Calculations with PBEsol in GPAW 26.7.0 were made to find at which pressure the minimum direct gap of Al2BN3 (P3m1) would come to 4.488 eV, with a tolerance of 0.010 eV. Only the settings 0, 2, 4, 6 and 8 GPa were open to calculation.

At 0 GPa, the first calculation yielded 4.413 eV. A value that was too low came from the first run, which had used the outermost setting. This left settings on a single side, and the run with 2 GPa that came next gave 4.492 eV. This result met the target of 4.488 eV within the tolerance, which ended the search after two runs. Interpolating between the runs, exactly 4.488 eV would have been reached at about 1.90 GPa.